Calculations with PBEsol in VASP 6.6.1 were used to establish at which biaxial strain in the (001) plane the minimum direct gap of Hf2SiGeO8 (P-4m2) comes to 3.183 eV, with a tolerance of 0.004 eV. Of all conceivable settings, runs are possible only at 0, +0.5, +1 and +1.5 %.

At +0.5 %, the first calculation yielded 3.213 eV. As the result lies above the target and the trend is not yet known, a second point was calculated at +1.5 %, with the result 3.157 eV. From a straight line through the last two points, the target is expected at approximately +1.04 %, so the nearest available setting, +1 %, was used next, giving 3.185 eV. The required value of 3.183 eV is reproduced within the tolerance. No further settings were tried.